The electron affinity of films that contain cadmium and the search for a match

Among 9 films that contain cadmium, we seek one whose electron affinity is 4.8 eV, within 0.1 eV. Calculations with PBEsol+D3 in SIESTA check the candidates one at a time. Before these calculations, the structures had been relaxed with PBE. The band gap of every candidate is already known from earlier calculations. Here they are.

| candidate | crystal structure | film | band gap (eV) |
|---|---|---|---|
| Mg2ZnCdO4(11-20) | P3m1 | 5.1 Å | 1.576 |
| ZnCdO2(11-20) | R3m | 5.1 Å | 1.167 |
| MgCd2SeS2(11-20) | P3m1 | 8.4 Å | 2.084 |
| Zn2CdO3(11-20) | P3m1 | 8.4 Å | 0.965 |
| Cd2SiO4(010) | Pbam | 9.7 Å | 0.496 |
| SrCdGeTe4(100) | P-42m | 21.0 Å | 0.309 |
| Zn3CdO4(11-20) | P3m1 | 5.0 Å | 1.457 |
| Cd3Hg2SeS4(11-20) | R3m | 8.5 Å | 1.350 |
| MgCd4Se5(11-20) | R3m | 4.4 Å | 2.294 |

Among films that contain cadmium, a larger band gap mostly goes with a smaller electron affinity, according to earlier results. The search uses this to pick the next candidate.

1. We start with Zn3CdO4(11-20). The result is 4.2 eV.
2. The result is below the target. We turn to a crystal with a smaller band gap: Cd2SiO4(010), at 0.496 eV. Its result is 4.7 eV.

This crystal is the one that was sought, and the search stops.